The question here is at which biaxial strain in the (10-10) plane the density of AlN (wurtzite) comes to 3.307 g/cm³, to within 0.006 g/cm³. Calculations with PET-MAD-S 1.6 in UPET 0.3.1 are used to find it. For this question, results are available only for -2.4, -1.6, -0.8 and 0 %.

The first run, at 0 %, gives 3.270 g/cm³.

The result is too low. Physics helps with the next choice here: stretching a crystal usually lowers its density. Following this, we move to -1.6 %, which gives 3.345 g/cm³.

A linear estimate from the last two runs points to about -0.79 %. The nearest setting we can use is -0.8 %, and it gives 3.307 g/cm³.

The result is within the tolerance of the target value, so no further runs are needed. In total the search took three runs.